The target here is a volume per atom of 25.68 Å³ for Cd5Se2S3 (R3m), accepted within 0.02 Å³. Runs at different values of the biaxial strain in the (11-20) plane are calculated with PBEsol in the unnamed plane-wave code until one meets it. Calculations are possible at -1.5, -1, -0.5 and 0 %. Settings in between these values are not covered.

Starting at -0.5 %, the calculation returns 25.91 Å³. So far the value is too high. It is known that stretching a crystal usually gives it more volume, and this points to -1 % as the next setting. The run there returns 25.80 Å³. A linear estimate from the last two results places the target near -1.55 %. The next run is therefore at -1.5 %, the closest setting available, and it gives 25.69 Å³. This result is within the tolerance, so the search ends here.